Among 10 crystals that contain chromium, one with a net spin moment per atom of 0.90 μB (tolerance 0.06 μB) is sought. Candidates are calculated one by one using PBE in VASP.

Table of mean nearest-neighbour distances for all candidates, taken from earlier calculations:

```
candidate   structure  mean nearest-neighbour distance (Å)
CrCdF4         I4/mcm                                2.050
CrNiO3             R3                                1.933
CuCrO2           C2/m                                1.898
ZrCr2N3          Immm                                2.091
MnCrBi2         P-3m1                                2.873
CrFe2CoNi8     P4/mmm                                2.487
CrSb         P6_3/mmc                                2.689
Hf4Cr2BN        P-3m1                                2.447
CrCo3            R-3m                                2.485
K6CrRhF12        R-3m                                2.254
```

Among crystals that contain chromium, a larger mean nearest-neighbour distance has mostly gone with a larger net spin moment per atom in earlier results, and the search uses this to choose the next candidate. First candidate: CrNiO3. Calculated net spin moment per atom: 0.20 μB. The value falls short of the target. Next is Hf4Cr2BN, which has a larger mean nearest-neighbour distance (2.447 Å). Result: 0.54 μB. The result is too low. CrSb, with a larger mean nearest-neighbour distance (2.689 Å), follows and gives 1.53 μB. The last two results, joined by a straight line, point to a mean nearest-neighbour distance of roughly 2.535 Å. Next: CrFe2CoNi8 (2.487 Å), result 1.00 μB. Linear estimate from the last two points: mean nearest-neighbour distance about 2.449 Å. The closest remaining candidate is CrCo3, at 2.485 Å, which yields 0.93 μB. This crystal meets the target, and no further candidates need to be checked.